Adjusting strain along [001] under uniaxial stress to reach a target band gap in InAlSb2 (P-4m2)

The question is at which strain along [001] under uniaxial stress the band gap of InAlSb2 (P-4m2) reaches 0.752 eV, within 0.005 eV. Calculations with PBE in PySCF are used to answer it. The structures used here are those obtained from a relaxation with LDA. The accessible settings are limited to -0.75, 0, +0.75 and +1.5 %, and the answer is therefore confined to these values.

A first calculation was made at 0 %. It gave 0.718 eV.

As the value is too low and the direction is not yet known, a second point was calculated at -0.75 %. The result was 0.750 eV. The target is thus met within the tolerance, and the search concludes.